We sought the share of N replaced by C at which the lattice parameter c of Si3N4 (P6_3/m) reaches 2.8793 Å, within 0.0010 Å. The lattice parameter c was calculated with PET-OMat-S+D3(BJ) in UPET 0.3.1. Only 0, 3.12, 6.25 and 12.5 % are available as settings for the runs.

A first calculation at 0 % yields 2.9084 Å. Since the first run used an extreme setting and came out too high, the search could only continue in one direction. 6.25 % was next and gave 2.9009 Å. The step was in the right direction but too short. A run at 12.5 % gives 2.8792 Å. The search stops here, since the result matches 2.8793 Å within the tolerance.

We list the runs in the table below. They appear in the order in which they were made.

```
share replaced (%)   c (Å)
0                   2.9084
6.25                2.9009
12.5                2.8792
```